Substitution energy as a selection criterion for point defects in crystals that contain oxygen

This section describes a search among 14 point defects in crystals that contain oxygen for one whose substitution energy equals 4.096 eV, within 0.300 eV. Each candidate is calculated individually with r2SCAN in the unnamed code.

Earlier calculations provide the change in volume per atom for every candidate, as summarised in the following table.

| candidate | crystal structure | defect | change in volume (%) |
|---|---|---|---|
| BaZrO3 | I4/mcm | Sb-doped, cell of 30 atoms | 0.387 |
| ZrO2 | P2_1/c | Si-doped, cell of 24 atoms | 2.972 |
| Zn5CdO6 | P3m1 | Fe-doped, cell of 48 atoms | 0.485 |
| MgZnGe2O6 | R3 | N-doped, cell of 40 atoms | 0.581 |
| LiNbO3 | R3c | Au-doped, cell of 40 atoms | 3.168 |
| LiTaO3 | R3c | P-doped, cell of 40 atoms | 4.217 |
| LaYCuAuO4 | P-6m2 | Mn-doped, cell of 48 atoms | 0.332 |
| La2MgMnO6 | R-3 | Li-doped, cell of 40 atoms | −0.723 |
| Ba2Nb5O9 | P4/mmm | Ta-doped, cell of 32 atoms | −0.156 |
| Ba2IrO4 | I4/mmm | F-doped, cell of 35 atoms | 0.848 |
| YGaO3 | P6_3cm | P-doped, cell of 30 atoms | 4.424 |
| MgWO4 | P2/c | Cu-doped, cell of 24 atoms | −0.183 |
| MgMoO4 | C2/m | V-doped, cell of 24 atoms | −1.095 |
| Sr2NbAlO6 | Fm-3m | Zn-doped, cell of 40 atoms | 1.450 |

Previous calculations on point defects in crystals that contain oxygen show a tendency for the substitution energy to be higher when the change in volume per atom is larger. This tendency informs the choice of the next candidate. The first candidate is Si-doped ZrO2, whose substitution energy comes out as 9.696 eV. As the result is too high, a candidate with a smaller change in volume per atom is taken next. For Cu-doped MgWO4 (−0.183 %), the calculation gives 5.336 eV. On a linear estimate from the last two results, the target corresponds to a change in volume per atom of about −1.080 %. The candidate nearest to this is V-doped MgMoO4, at −1.095 %, and the calculation gives 0.976 eV. The straight line through the two latest results reaches the target at a change in volume per atom near −0.442 %. Li-doped La2MgMnO6, whose change in volume per atom of −0.723 % is the closest among those left, gives 3.445 eV. The search ends without a match. Based on the results so far and the rule that guided the search, the wanted crystal should have a change in volume per atom between −0.723 % and −0.183 %, but none of the remaining candidates falls in that interval. After four runs, the closest result was that of Li-doped La2MgMnO6, at 3.445 eV.